Finding the share of Si replaced by Ge at which Pd3PtSi4 (Cmc2_1) attains a chosen lattice parameter a

At what share of Si replaced by Ge does Pd3PtSi4 (Cmc2_1) reach a lattice parameter a of 6.9872 Å, within 0.0100 Å? I addressed this with a series of PBEsol calculations in GPAW. Calculations can be carried out only at the following settings: 0, 25, 50, 87.5 and 100 %.

I began at 25 % and obtained 7.0540 Å. With the result above the target and no direction yet known, I tried 50 % next, which gave 7.1030 Å. This step went the wrong way, so the next run used 0 %, on the opposite side. It gave 6.9893 Å. With this value inside the tolerance, I stopped the search after three runs in total.